### The ionisation energy of films that contain silicon: a search for a target value

The question is this. Which of 8 films that contain silicon has an ionisation energy of 6.9 eV, within 0.1 eV? The ionisation energy is calculated for one candidate at a time, with AM05 in SIESTA. Each structure had first been relaxed with a different method, r2SCAN.

Each candidate's band gap is available from earlier calculations. These values appear in the table that follows.

```
candidate          crystal structure             film  band gap (eV)
SiGe2(101)                  I4_1/amd  7.7 Å, H-capped           1.35
SiGeO4(001)                   P2_1/c            9.4 Å           2.56
Si3Sn(100)                      C2/m  9.9 Å, H-capped           0.96
ZnSiAsP(010)                      Cc            3.9 Å           1.30
Y2Si2O7(010)                  P2_1/c           10.8 Å           4.36
SiO2(001)                       C2/c            3.4 Å           4.90
Si2Ge3Sn(010)                   Imm2  6.1 Å, H-capped           1.09
Ti2Pt2SiGe(11-20)                R3m           10.4 Å           0.15
```

Earlier results suggest a rule that holds for films that contain silicon. Where the band gap is larger, the ionisation energy is mostly higher as well. We follow this rule in choosing candidates. The first candidate is Si2Ge3Sn(010). Its ionisation energy comes out as 4.1 eV. This is too low. The next candidate should have a larger band gap. We take SiO2(001), with a band gap of 4.90 eV. It gives 8.4 eV. Too high. We move to a smaller band gap and select SiGeO4(001), with 2.56 eV. There the value is 6.9 eV. The search is complete after three runs. This is the crystal sought.